### SiC (wurtzite): setting the volume per atom by strain along [0001] under uniaxial stress

Target: a volume per atom of 10.774 Å³ for SiC (wurtzite), within 0.030 Å³. The setting varied is strain along [0001] under uniaxial stress, and each run uses PW91 in SIESTA. The available settings are limited to -3, -1.5, 0, +1.5 and +3 %.

Starting at +3 % gives 10.920 Å³. With the result too high and given that stretching a crystal usually gives it more volume, the search moves to 0 %: 10.642 Å³. A linear estimate from the last two runs puts the target near +1.4 %. The closest setting available, +1.5 %, gives 10.780 Å³. That is close enough to 10.774 Å³, and the search finishes here.